Finding the biaxial strain in the (010) plane that gives Zn2Cd4Te5Se (Pmm2) the wanted density

Goal: find the biaxial strain in the (010) plane at which Zn2Cd4Te5Se (Pmm2) has a density of 5.47 g/cm³, give or take 0.01 g/cm³. Method: r2SCAN in VASP. Calculations were possible at 0, +0.8, +1.6 and +2.4 %, and at no other settings.

Run 1 at 0 % comes out at 5.64 g/cm³. The value so far is too high. Since stretching a crystal usually lowers its density, the next run goes to +1.6 %, which gives 5.53 g/cm³. Drawing a straight line through the last two results puts the target near +2.47 %. I ran the nearest setting, +2.4 %, and got 5.48 g/cm³. Close enough to the target of 5.47 g/cm³. Done after three runs.